### Setting the effective electron mass of Ge3N4 (P6_3/m) by share of Ge replaced by Sn

For Ge3N4 (P6_3/m), we look for the share of Ge replaced by Sn that brings the effective electron mass to 0.097 mₑ, to within 0.005 mₑ, using PBE calculations in CP2K. Before these calculations, the crystal structures were relaxed with r2SCAN. Runs can be done only at 33.3, 66.7, 83.3 and 100 %, and at no other settings.

Run one is at 66.7 % and comes out at 0.144 mₑ. That is above the target, and a single run does not show which way to move, so a second run is made at 83.3 %. It gives 0.124 mₑ. The result moved toward the target without reaching it, so 100 % comes next. It gives 0.096 mₑ. Close enough to 0.097 mₑ, so no further runs are needed. For exactly 0.097 mₑ, interpolating between the runs gives a setting of about 99.4 %.